Choosing biaxial strain in the (0001) plane to set the maximum zone-centre phonon frequency without LO shift of Zn3HgS4 (P3m1)

Question: what biaxial strain in the (0001) plane gives Zn3HgS4 (P3m1) a maximum zone-centre phonon frequency without LO shift of 349.1 cm⁻¹, within 0.8 cm⁻¹? The runs below use r2SCAN as implemented in the unnamed plane-wave code. Runs are available at -2, -1, 0, +1 and +2 % and at no other settings.

At 0 %, the result is 339.7 cm⁻¹. That is too low, and one run does not show which way to go, so I try +2 %. It gives 332.7 cm⁻¹. The linear estimate from the last two runs is about -2.7 %. I run the closest setting, -2 %, and get 348.7 cm⁻¹. This meets the target within the tolerance, which ends the search after three runs.